The question addressed here is which biaxial strain in the (001) plane gives Mn3Co3Sn2 (Amm2) a net spin moment per atom of 1.39 μB, to within 0.01 μB. Runs are carried out with PBE in the unnamed plane-wave code. Runs may be carried out at -3, -2, -1 and 0 %, and at no other settings.

Run one is made at 0 % and gives 1.43 μB.

Next is -1 %, which gives 1.38 μB. It was chosen because the first run, at an extreme of the range, gave a value above the target, so only one side of the range was left to search.

This falls within tolerance, so the search is complete after two runs.

If the runs are interpolated, 1.39 μB itself would be reached at about -0.80 %.